AlCo6Mo (P-6m2): the biaxial strain in the (11-20) plane that gives the wanted density

At which biaxial strain in the (11-20) plane does the density of AlCo6Mo (P-6m2) come to 8.51 g/cm³, within 0.01 g/cm³? This is determined with SevenNet-l3i5 in SevenNet 0.13.0. Calculations are available for -1.6, -0.8, 0, +0.8 and +1.6 % only.

A first run at +0.8 % gives 8.58 g/cm³.
It is known that stretching a crystal usually lowers its density. As the current value is too high, +1.6 % is run next and gives 8.51 g/cm³.
This is within the tolerance, and the search is ended.